The aim is to find, among 13 crystals of two elements, a crystal with a density of 8.09 g/cm³, accepted within 0.40 g/cm³. Each candidate is calculated separately with LDA, using VASP 6.6.1. The search is guided by the mean atomic mass, which is known for each candidate and listed here.

| candidate | mean atomic mass (u) |
|---|---|
| PbS (P6_3mc) | 120 |
| WB2 (I4/mmm) | 68 |
| LiMo (CsCl type) | 51 |
| WS3 (ReO3 type) | 70 |
| LaMg3 (P4/mmm) | 53 |
| Al2O3 (R3m) | 20 |
| HgW (WC type) | 192 |
| BeS (rock salt) | 21 |
| CuI (CsCl type) | 95 |
| Ti5Si (R32) | 45 |
| CuI (Cmcm) | 95 |
| BN (P6_3mc) | 12 |
| Si3N4 (P6_3/m) | 20 |

Among crystals of two elements, a higher mean atomic mass has mostly gone with a higher density in earlier results. This trend guides the choice of candidates.

The first candidate is LaMg3, with a calculated density of 3.39 g/cm³. Since the value is too low, a candidate with a higher mean atomic mass is chosen next. This is CuI (CsCl type), whose mean atomic mass is 95 u, and its result is 7.39 g/cm³. The result is below the target. The search therefore moves to a crystal with a higher mean atomic mass, PbS (120 u), which gives 7.81 g/cm³. This crystal is the one that was looked for, so the search ends here.